**Biaxial strain in the (001) plane at which ZnBi (Pbca) attains the wanted density**

For ZnBi (Pbca), the biaxial strain in the (001) plane giving a density of 8.645 g/cm³ within 0.020 g/cm³ is located with LDA calculations in CP2K. The settings available for runs are limited to 0, +1.5, +3 and +4.5 %.

Starting at +1.5 %, the result is 8.774 g/cm³.
It is known that stretching a crystal usually lowers its density. With the current value too high, +4.5 % was therefore chosen next, and 8.513 g/cm³ was obtained.
The linear estimate based on the last two runs is +3.0 %. Taking the nearest available setting, +3 %, yields 8.636 g/cm³.
With this, 8.645 g/cm³ is matched within the tolerance after three runs, and the search is closed.